### Control of the volume per atom of HfO2 (P4_2/nmc) through the strain along [100] under uniaxial stress

The aim was a volume per atom of 11.093 Å³ for HfO2 (P4_2/nmc), within 0.005 Å³, by varying the strain along [100] under uniaxial stress. Calculations used r2SCAN in the unnamed code. Only -1.6, -0.8, 0, +0.8 and +1.6 % are available as settings for the runs.

The first run, at +0.8 %, gives 11.121 Å³. The current result is too high. Because stretching a crystal usually gives it more volume, the search moved to -0.8 %, which gave 11.067 Å³.

A straight line through the last two runs reaches the target at about -0.03 %. The nearest available setting is 0 %, which gives 11.093 Å³. The result is close enough to 11.093 Å³, so no further runs were needed.